This entry tracks a search for the pressure that brings the lattice parameter a of NaCl (rock salt) to 5.544 Å, within 0.020 Å, using PBE calculations in VASP. Bear in mind that we can only look at 0, 2, 4, 6 and 8 GPa, since those are the settings for which runs can be done here.

A first calculation at 0 GPa yields 5.685 Å. The value so far is too high. Since pressure usually shortens the lattice parameters, the next setting to try is 4 GPa, which gives 5.456 Å. A straight line through the last two runs reaches the target at about 2.5 GPa. The nearest available setting is 2 GPa, which gives 5.553 Å. That is close enough to the target of 5.544 Å, and the search ends.